Locating the pressure at which AlNi (CsCl type) reached the desired elastic constant C12

The search concerned AlNi (CsCl type): at which pressure would its elastic constant C12 be 167 GPa, within 1 GPa? It was carried out with PBEsol in VASP 6.6.1. Only the settings 0, 2.5, 5 and 7.5 GPa were open to calculation.

The search began at 0 GPa, where the value came out at 148 GPa. The opening run sat at the limit of the available settings and fell short of the target. With every remaining setting lying on one side, 2.5 GPa followed and gave 157 GPa. The last two runs, joined by a straight line, pointed to about 5.3 GPa. The next run was therefore made at 5 GPa, the nearest setting available, and gave 167 GPa. The result was therefore close enough to the target of 167 GPa, and no further runs were made.